Our question concerns ZnGeP2 (I-42d): which biaxial strain in the (110) plane yields a volume per atom of 20.278 Å³ within 0.030 Å³? We proceed by running HSE06 calculations in the unnamed code. Since calculations could be done at -1, -0.5, 0, +0.5 and +1 % only, the question must be answered among these values.

We begin at 0 % and obtain 20.123 Å³.

+1 % is the next choice: the value is too low, and stretching a crystal usually gives it more volume. It yields 20.424 Å³.

From a straight line through the two latest points, the target should lie at roughly +0.51 %. A run at +0.5 %, the nearest setting to this, yields 20.272 Å³.

This is within the tolerance, so the search ends here.